The mean nearest-neighbour distance of AgAu2Pt3 (Amm2) as a function of share of Pt replaced by Pd

Calculations with PBEsol, run in VASP, are used to locate the share of Pt replaced by Pd at which the mean nearest-neighbour distance of AgAu2Pt3 (Amm2) comes to 2.7669 Å, with a tolerance of 0.0010 Å. Calculations are available at 0, 33.3, 66.7 and 100 % and at no other settings.

A first calculation is made at 100 % and returns 2.7861 Å. Too high a value from the first run, made at the end of the available range, leaves only one direction open. The next run therefore uses 66.7 % and gives 2.7788 Å. A straight line through the last two runs reaches the target at about 12 %. The nearest available setting is 0 %, which gives 2.7667 Å. Here the result agrees with the target of 2.7669 Å to within the tolerance, and the search closes after three runs.